Among 10 sulfur-doped crystals that contain bromine, we calculate the substitution energy of one candidate at a time with PET-OMat-S in UPET, looking for one within 0.100 eV of −0.566 eV.

The distance to the site's neighbours of every candidate is known from previous calculations. Here they are:

```
candidate	crystal structure	defect	mean distance to neighbours (Å)
LiBrO4	–	S-doped, sheet, cell of 24 atoms	1.487
RbSn2AsBr2	P-6m2	S-doped, cell of 24 atoms	3.257
Ca2CuBr2O2	–	S-doped, sheet, cell of 28 atoms	2.763
CsBr	I4/mmm	S-doped, −1.5% biaxial strain in the (001) plane, cell of 32 atoms	3.511
Cs2IBr	I4/mmm	S-doped, −0.8% biaxial strain in the (001) plane, cell of 32 atoms	3.761
Na4PBr	R-3m	S-doped, cell of 24 atoms	2.972
La3GaBr3	Pm-3m	S-doped, cell of 28 atoms	2.897
LiCrPBr	P3m1	S-doped, cell of 36 atoms	2.576
SrHBr	P4/nmm	S-doped, cell of 48 atoms	3.141
Zn2PBr	R3m	S-doped, +1% biaxial strain in the (0001) plane, cell of 28 atoms	2.380
```

For sulfur-doped crystals that contain bromine, earlier results show that distance to the site's neighbours and substitution energy tend to rise together: a larger distance to the site's neighbours mostly means a higher substitution energy. We use this to pick the next candidate. S-doped Ca2CuBr2O2 goes first, and its substitution energy comes out at 1.850 eV. The value lies above the target. A crystal with a smaller distance to the site's neighbours should help, so S-doped Zn2PBr (2.380 Å) is next, giving −0.633 eV. So this is the crystal we set out to find, and it took two runs to get there.